Finding the biaxial strain in the (001) plane that gives TaAl3 (I4/mmm) a chosen density

The question here is at which biaxial strain in the (001) plane the density of TaAl3 (I4/mmm) reaches 6.914 g/cm³, within 0.020 g/cm³. We answer it with SCAN calculations in VASP. Keep in mind that runs are possible only at -1, 0, +1 and +2 %, and at no other setting.

Starting at 0 %, we get 7.027 g/cm³. The result is too high. It helps to recall that stretching a crystal usually lowers its density. Following that, we try +2 %, which gives 6.816 g/cm³. From the last two runs, a linear estimate says about +1.1 %. We go to +1 %, as close as we can get, and the result is 6.919 g/cm³. That is within the tolerance of the target, so the search ends here.